Finding the right biaxial strain in the (001) plane for the volume per atom of Si3GeO8 (Cmmm)

To find the biaxial strain in the (001) plane at which Si3GeO8 (Cmmm) has a volume per atom of 8.14 Å³ (within 0.01 Å³), I did a series of PET-OMAD-S runs with UPET. I should mention that I'm limited to -0.8, 0, +0.8 and +1.6 %, and runs at any other setting aren't possible.

The first run, at 0 %, gave 8.24 Å³. So far the value had come out too high. As stretching a crystal usually gives it more volume, the sensible next step was −0.8 %, and that run gave 8.14 Å³. That falls within the tolerance, so no further runs were needed.